Among 9 crystals of space group P4/mmm, I searched for one whose elastic constant C12 is 91.2 GPa to within 5.0 GPa. Each candidate was calculated separately with PET-OMAD-S in UPET. For each candidate, the mean nearest-neighbour distance from earlier calculations is as follows.

```
candidate  mean nearest-neighbour distance (Å)
Ti2NbAl5                                2.7659
ZnNi                                    2.4855
Cs2AuPCl6                               2.6522
Cs2InAgI6                               3.1204
Li2MgBi                                 3.0643
VWSi4                                   2.5375
Al3Cu                                   2.6422
NbCu                                    2.7355
Al3Cu2Ir                                2.5668
```

I guide the choice by a trend seen in earlier results for crystals of space group P4/mmm: those with a larger mean nearest-neighbour distance mostly have a lower elastic constant C12.

I started with VWSi4 and obtained 134.6 GPa. To bring the value down, I picked Ti2NbAl5, with a larger mean nearest-neighbour distance (2.7659 Å), and got 88.9 GPa. With this result inside the tolerance, I have found the crystal, after two runs.